Among 14 sheets that contain selenium, the task is to find a crystal whose density of states near the Fermi level is 0.220 states/eV per atom to within 0.020 states/eV per atom. The density of states near the Fermi level is calculated with PBE+D3(BJ), in VASP, candidate by candidate. Below is the mean nearest-neighbour distance of each candidate, taken from earlier calculations.

\begin{tabular}{lrr}
\hline
candidate & form & mean nearest-neighbour distance (Å) \\
\hline
ReSeS & single layer & 2.4453 \\
TiTaSe2S2 & 2 layers & 2.4783 \\
ScNbSe2S2 & 2 layers & 2.5198 \\
TiVTe2Se2 & 2 layers & 2.5720 \\
Hf3TaSe7S & 2 layers & 2.5852 \\
TaSeS & single layer & 2.5135 \\
ZrTeSe & turned 180°, Se over Se & 2.7538 \\
GaSbTeSe2 & 2 layers & 2.7633 \\
Pt2TeSe & parallel, Se over Te & 2.5311 \\
Ni2TeSe & 4 layers & 2.3678 \\
HfTeSe & parallel, Te over Se & 2.7353 \\
TiMoSe4 & single layer & 2.5344 \\
NbSeS & turned 180°, Se over S & 2.5096 \\
Mn4TeSe3 & 2 layers & 2.3911 \\
\hline
\end{tabular}

For sheets that contain selenium, earlier data link a larger mean nearest-neighbour distance to a lower density of states near the Fermi level in most cases, and this steers the selection. Starting with TiMoSe4, the calculated density of states near the Fermi level is 0.548 states/eV per atom. As the value is above the target, HfTeSe is chosen next for its larger mean nearest-neighbour distance of 2.7353 Å. It yields 0.214 states/eV per atom. That matches the target of 0.220 states/eV per atom within the tolerance, so this is the crystal looked for, found after two runs.